### Screening crystals that contain palladium by mean nearest-neighbour distance

Among 11 crystals that contain palladium, which one reaches a mean nearest-neighbour distance of 2.5222 Å, within 0.0100 Å? Calculations with EAM in LAMMPS go through them one at a time. The table below gives the known mean atomic mass of each candidate.

| candidate | mean atomic mass (u) |
|---|---|
| CuAgPd2 (Heusler) | 96 |
| Co7Pd6Pt (P4/mmm) | 89 |
| Pd4Pt (R-3m) | 124 |
| CuPd (P-3m1) | 85 |
| Zr2Pd (I4/mmm) | 96 |
| AuPd3 (Fm-3m) | 129 |
| Fe8Co7Pd (P4/mmm) | 60 |
| Cu7Pd (Pmm2) | 69 |
| AgPd (R-3m) | 107 |
| Cu6AuPd (Fm-3m) | 86 |
| Co2Ni3Pd2Pt (Pmm2) | 88 |

Previous results for crystals that contain palladium point to a simple pattern. Where the mean atomic mass is higher, the mean nearest-neighbour distance is mostly larger as well, and the search follows that.

The first candidate is AgPd, with a mean nearest-neighbour distance of 2.8011 Å.

The result is above the target. Moving to a lower mean atomic mass, we try Cu7Pd (69 u), which gives 2.5504 Å.

A straight line through the last two results puts the target at a mean atomic mass of about 65 u. Of the crystals left, Fe8Co7Pd comes nearest, at 60 u, and gives 2.4619 Å.

Result: no crystal found. The expected mean atomic mass is somewhere between 60 u and 69 u, going by the data so far and the rule used to pick candidates. No untried candidate lies in that interval. For reference, the closest value came from Cu7Pd: 2.5504 Å.